# Finding the strain along [0001] under uniaxial stress that gives a target volume per atom for LiMg2 (P6_3/mmc)

The aim is the strain along [0001] under uniaxial stress at which LiMg2 (P6_3/mmc) has a volume per atom of 21.491 Å³ (tolerance 0.030 Å³). Runs were done with PBE in VASP. There are no runs outside -2, -1, 0, +1 and +2 %, so intermediate settings cannot be checked.

At 0 % the result is 21.674 Å³. The value so far is too high. Since stretching a crystal usually gives it more volume, the next setting to try is −2 %, which gives 21.357 Å³. From a linear estimate the target lies at about −1.2 %, so next is −1 %, the closest available. It gives 21.510 Å³. The target was 21.491 Å³, and this result is within the tolerance, which ends the search.